Determination of the strain along [0001] under uniaxial stress at which MgZnO2 (P3m1) attains a prescribed minimum direct gap

This problem asks for the strain along [0001] under uniaxial stress that brings the minimum direct gap of MgZnO2 (P3m1) to 1.500 eV, within 0.004 eV. Each run is a PBEsol calculation in VASP 6.6.1. Calculations can be carried out only at the following settings: -2, -1, 0, +1 and +2 %.

Starting at −1 %, the calculation gives 1.521 eV. As the value exceeds the target and one point gives no direction, a second calculation is carried out at −2 %. It yields 1.538 eV.

Taking the last two runs and assuming a straight line, the target is expected near +0.2 %. The nearest possible setting is 0 %, and it gives 1.501 eV. This is within the tolerance, and the search ends here.